## Searching antimony-doped crystals for a wanted maximum gap near the Fermi level

I am looking for a crystal among 14 antimony-doped crystals whose maximum gap near the Fermi level is 1.507 eV, within 0.050 eV. Each candidate is calculated in turn with rev-vdW-DF2 in VASP.

For each candidate, the table below lists the distance to the site's neighbours from earlier calculations.

| candidate | crystal structure | defect | mean distance to neighbours (Å) |
|---|---|---|---|
| GeBi2Se4 | R3m | Sb-doped, cell of 28 atoms | 2.7480 |
| SnPb3O4 | P4mm | Sb-doped, cell of 32 atoms | 2.1227 |
| Al8Se7S | Pm | Sb-doped, cell of 32 atoms | 2.6473 |
| W2Te2SeS | P3m1 | Sb-doped, cell of 24 atoms | 2.7880 |
| MoTeSe | P6_3mc | Sb-doped, cell of 24 atoms | 2.7928 |
| Ge4SnTe4S | R3m | Sb-doped, cell of 30 atoms | 2.9112 |
| ZrSe2 | CdI2 type | Sb-doped, cell of 27 atoms | 2.7990 |
| WSeS | P-6m2 | Sb-doped, cell of 24 atoms | 2.7508 |
| Mo2Se3S | P3m1 | Sb-doped, cell of 24 atoms | 2.7651 |
| WMoTe4 | P-6m2 | Sb-doped, +1% biaxial strain in the (0001) plane, cell of 24 atoms | 2.7711 |
| PbHClO | Pnma | Sb-doped, cell of 32 atoms | 2.2148 |
| SiH | P-3m1 | Sb-doped, cell of 36 atoms | 1.7385 |
| Bi2Te3 | R-3m | Sb-doped, cell of 35 atoms | 3.0514 |
| WMo3Te8 | P-6m2 | Sb-doped, cell of 36 atoms | 2.7487 |

Among antimony-doped crystals, the distance to the site's neighbours and the maximum gap near the Fermi level have mostly moved in opposite directions in earlier results: where the distance to the site's neighbours is larger, the maximum gap near the Fermi level is usually smaller. The search uses this as a guide.

I start with Sb-doped ZrSe2, which gives 0.296 eV.

The value falls short, so I move to Sb-doped SnPb3O4, where the distance to the site's neighbours is smaller (2.1227 Å). It gives 0.910 eV.

Below target. The next choice is Sb-doped SiH, with a smaller distance to the site's neighbours of 1.7385 Å, giving 1.499 eV.

The search is complete after three runs, since this crystal is the one that was looked for.